Goal: find the share of B replaced by Al that gives BP (zinc blende) a longitudinal speed of sound of 9.9 km/s, to within 0.2 km/s. Each run is a revPBE+D3 calculation in GPAW. Calculations exist for 0, 25, 50, 75 and 100 % and for no other settings.

First run: 100 %, giving 8.0 km/s. The first run used an end setting and gave a value that was too low. Only settings on one side remain. The next is 50 %, which gives 9.1 km/s. A straight line through the last two runs reaches the target near 14 %. The closest available setting is 25 %, which gives 9.9 km/s. So 25 % is the answer, with 9.9 km/s. That took three runs.

All runs described above are listed here in order.

| share replaced (%) | longitudinal speed of sound (km/s) |
|---|---|
| 100 | 8.0 |
| 50 | 9.1 |
| 25 | 9.9 |